Using FLEUR MaX-R8.1 with PBEsol, we calculate the minimum direct gap of 10 crystals that contain arsenic, one at a time, until one reaches 1.216 eV within 0.030 eV. We used structures previously relaxed at the PBE level. The candidates and their known mean atomic mass are as follows.

```
candidate,mean atomic mass (u)
Al3AsP2 (Imm2),36.30
AlIn2As2P (I-4m2),72.91
Al5Sb3As2 (I-4m2),65.00
TaAsO4 (Cmmm),53.31
Al3AsP2 (P3m1),36.30
Al3As2P (I-4m2),43.63
NaBeAs (P6_3/mmc),35.64
Al4As3P (Pmm2),45.46
Sr4As2O (I4/mmm),73.76
Al3InAs4 (P-43m),61.93
```

In earlier results for crystals that contain arsenic, candidates with a higher mean atomic mass were mostly those with a smaller minimum direct gap. This informs which one we try next.

Starting with Al3As2P, we obtain a minimum direct gap of 1.739 eV. The result is above the target. Next is Al3InAs4, with a higher mean atomic mass of 61.93 u, giving 1.070 eV. Since the value falls short, we try TaAsO4, whose mean atomic mass is lower at 53.31 u. It gives 1.230 eV. This is the crystal we were after, which completes the search.